We look for a band gap of 4.16 eV, within 0.10 eV, among 12 crystals that contain silicon. Each candidate is calculated separately. The method is PBEsol, the program VASP.

Below is the mean nearest-neighbour distance of each candidate, as found in earlier calculations.

```
candidate,structure,mean nearest-neighbour distance (Å)
Si4Ge5Sn,I-4,2.42
ZrHfTi2Si4,Pm,2.52
Mg2SiSnSb4,I-4,2.67
ZrSiO4,Fmmm,1.73
BaMn2Si2,I4/mmm,2.57
TaSiSnC,P3m1,2.18
ZnSiS3,Cc,2.14
CaAu2SiS4,I222,2.27
ZnCdSi4O10,Amm2,1.75
Si2Sb2O,Cmc2_1,2.05
Mg3SiGe2N6,C2/m,2.02
TaW3Si3Ge,Pmm2,2.61
```

The mean nearest-neighbour distance helps us here. In earlier results for crystals that contain silicon, crystals with a larger mean nearest-neighbour distance mostly had a smaller band gap. First we calculate ZrHfTi2Si4. Its band gap is 0.00 eV. Too low. We need a smaller mean nearest-neighbour distance, so we take ZnCdSi4O10 (1.75 Å). It gives 2.73 eV. This lies below the target. So we move to a smaller mean nearest-neighbour distance. ZrSiO4 has 1.73 Å and gives 4.22 eV. This is the crystal we want. It took three runs to find it.